This section determines the biaxial strain in its plane that brings the band gap of GeSb2Te4 (single layer) to 0.31 eV, to within 0.01 eV, using PBE as implemented in GPAW. Calculations are available only at the settings -2, -1, 0 and +1 %.

The initial run is made at −2 % and gives 0.49 eV. First run: extreme setting, value too high. Only the settings on one side remain, so 0 % comes next. Result: 0.31 eV. That result is within the tolerance, and the search is complete after two runs.